We determine the biaxial strain in the (100) plane at which the mean nearest-neighbour distance of Co2P (Pnma) reaches 2.1742 Å, within 0.0020 Å, using PET-OMat-S calculations in UPET 0.3.1. Calculations are available only at -1.2, 0, +1.2 and +2.4 %.

The first run, at +1.2 %, gives 2.1882 Å. It is known that stretching a crystal usually moves its atoms apart. As the result was too high, the search moved to -1.2 % and obtained 2.1616 Å.

Drawing a straight line through the last two results gives about -0.1 % for the target. At 0 %, the nearest setting available, the result is 2.1750 Å. This result lies within the tolerance, which ends the search after three runs.